# Finding the share of Te replaced by S that gives In3Sb3Te8Se (Cm) a chosen maximum zone-centre vibration frequency

We seek the share of Te replaced by S at which In3Sb3Te8Se (Cm) has a maximum zone-centre vibration frequency of 277 cm⁻¹, to within 3 cm⁻¹. The answer comes from MACE-MPA-0+D3(BJ) calculations run in MACE. The accessible settings are limited to 37.5, 50, 75 and 100 %.

A first run at 37.5 % gives 235 cm⁻¹. The opening run, at an outermost setting, returned a value below the target. All remaining candidates lie on one side of it. The search continues with 50 %, which gives 247 cm⁻¹.

A linear estimate from the last two results points to about 81 %. The closest setting that can be used is 75 %. It yields 277 cm⁻¹. This result is within the tolerance. No further run is needed.